Searching crystals of four elements for a wanted effective electron mass

I looked for a crystal among 14 crystals of four elements with an effective electron mass of 0.42 mₑ within 0.05 mₑ, calculating one candidate at a time with LAK in VASP.

For each candidate, the band gap is known from previous calculations:

\begin{tabular}{lr}
\hline
candidate & band gap (eV) \\
\hline
KScSn2O6 (Pmm2) & 2.5 \\
LaLuAl2O6 (R32) & 5.6 \\
CsCdBr2Cl (P4/mmm) & 2.0 \\
BaCaZr2O6 (P4/mmm) & 3.9 \\
Sr2CaSbN (P4/mmm) & 0.4 \\
Ca2BiSbO6 (C2/m) & 3.1 \\
HfTiPb2O6 (R3m) & 3.1 \\
Cs2TaNbO6 (Fm-3m) & 2.0 \\
Cd6Te3Se2S (P3m1) & 0.6 \\
YAlIn2N4 (Cm) & 1.3 \\
CsSrBr2Cl (Pm) & 4.9 \\
AlGaCdSe4 (I-4) & 2.4 \\
ScNbSi2O8 (I-4m2) & 3.3 \\
HfAl2PbO6 (P4/mmm) & 2.7 \\
\hline
\end{tabular}

For crystals of four elements, earlier results show a larger effective electron mass mostly in those with a larger band gap. The search follows this. YAlIn2N4 comes first. The calculation gives 0.19 mₑ. Since the value is too low, the next choice is CsCdBr2Cl, whose band gap is larger at 2.0 eV. The result is 0.24 mₑ. The last two results give a linear estimate of about 4.5 eV for the band gap. Among the remaining candidates, CsSrBr2Cl is nearest at 4.9 eV. It gives 0.39 mₑ. That meets the target of 0.42 mₑ, and the search stops after three runs.